Goal: find the biaxial strain in the (0001) plane at which the mean nearest-neighbour distance of Ti3AlC2 (P6_3/mmc) reaches 2.2424 Å, within 0.0009 Å. Calculations with PET-MAD-S 1.6 in UPET. Only -1, -0.5, 0, +0.5 and +1 % are open for calculation.

First run at 0 % gives 2.2342 Å. Current result: too low. Because stretching a crystal usually moves its atoms apart, +0.5 % is the setting to try next. The run gives 2.2385 Å. Drawing a line through the last two results gives about +0.95 %. At +1 % the result is 2.2430 Å. Close enough to the target of 2.2424 Å. Search finished.